# The electron affinity of films that contain oxygen compared with a target value

The task is to find, among 9 films that contain oxygen, one with an electron affinity of 6.1 eV, to within 0.1 eV. Each candidate is calculated separately with BLYP in SIESTA. The crystal structures were relaxed beforehand with r2SCAN, a different method from the one used for the values here.

The following table collects the band gap of the candidates from earlier calculations.

```
candidate      crystal structure    film  band gap (eV)
Au2O3(010)                  Fdd2  12.8 Å          0.271
NaNbO3(11-20)                R3c   5.5 Å          3.300
In2O3(010)                  Pbcn  11.0 Å          0.326
LuVO4(110)              I4_1/amd  10.0 Å          2.712
TiO2(010)                   Pbca   4.6 Å          3.358
TaInO4(001)                 P2/c  10.3 Å          2.681
NaNO2(010)                  Imm2   5.4 Å          2.568
LaClO(100)                P4/nmm  12.4 Å          4.148
Ta2O5(010)                  Cmmm  13.0 Å          0.900
```

Earlier data on films that contain oxygen show a tendency that helps here. Those with a larger band gap mostly have a smaller electron affinity, and the next candidate is chosen accordingly.

We begin with In2O3(010). Its electron affinity comes out as 5.7 eV.

Because this is too low, we try Au2O3(010), which has a smaller band gap (0.271 eV), and obtain 6.1 eV.

This is close enough to 6.1 eV, so this crystal is the answer to the search.